### Which of the crystals that contain selenium has the wanted Debye temperature

Using r2SCAN in the unnamed plane-wave code, we calculate the Debye temperature of 14 crystals that contain selenium one at a time until one reaches 418.1 K, within 8.0 K.

The following table gives the volume per atom of every candidate, as found in earlier calculations.

| candidate | structure | volume per atom (Å³) |
|---|---|---|
| Mg2Cd3Se5 | I-4m2 | 27.8 |
| MgHgTeSe | P3m1 | 31.0 |
| Ge2SeS3 | R-3m | 20.5 |
| Ga2CuPSeS | C222_1 | 20.2 |
| FeCu3Se2S2 | P-42m | 19.9 |
| Ge2SnPbSe4 | P4/mmm | 25.6 |
| Hg5Se2S3 | I-4m2 | 27.4 |
| InAgTeSe | P1 | 25.0 |
| ZnCd3Te2Se2 | Fmm2 | 30.2 |
| FeTeSe | Pmn2_1 | 18.8 |
| ZnCdSeS | Pmm2 | 23.9 |
| Zn5Se2S3 | I-4m2 | 20.8 |
| ZnAlGaSe4 | I-4 | 24.2 |
| Al2Se3 | Immm | 21.4 |

To decide which candidate to try, we rely on earlier results for crystals that contain selenium, in which those with a larger volume per atom mostly have a lower Debye temperature. We start with Ga2CuPSeS and obtain a Debye temperature of 358.8 K. Since the result is below the target, we turn to a crystal with a smaller volume per atom, namely FeTeSe (18.8 Å³). It gives 413.6 K. This crystal satisfies the target of 418.1 K, which ends the search.